### Finding the biaxial strain in the (0001) plane that gives Al2Ga (CdI2 type) a chosen in-plane stress

The aim is an in-plane stress of 1.57 GPa for Al2Ga (CdI2 type), within 0.20 GPa, and the setting to vary is the biaxial strain in the (0001) plane. Each run is a PET-OMat-S calculation in UPET. For this question I work with the settings -2.4, -1.2, +1.2 and +2.4 % only, because those are the ones at which a run can be done.

To start, I take -2.4 % and get -1.89 GPa. Since the value is too low and more stretching needs more tensile stress, I shift to -1.2 %. The result there is -0.79 GPa. A linear estimate based on the last two runs points to about +1.4 %. At +1.2 %, the nearest available setting, the result is 0.85 GPa. Drawing a straight line through the last two results, I expect the target near +2.3 %. I take the closest available setting, +2.4 %, and get 1.69 GPa. At +2.4 %, with 1.69 GPa, the target of 1.57 GPa is met after four runs.